We have been determining, by calculation with PBEsol in VASP 6.6.1, which biaxial strain in the (0001) plane gives Ta2Nb3N5 (P-6m2) a mean nearest-neighbour distance of 2.236 Å to within 0.002 Å. The set of settings we were able to run comprises -2.4, -1.2, 0, +1.2 and +2.4 % and nothing else.

The first run, at 0 %, gave 2.213 Å. The value obtained so far was too low, and since stretching a crystal usually moves its atoms apart, the search moved to +2.4 %, which gave 2.237 Å. That is close enough to the target of 2.236 Å, and no further runs were needed.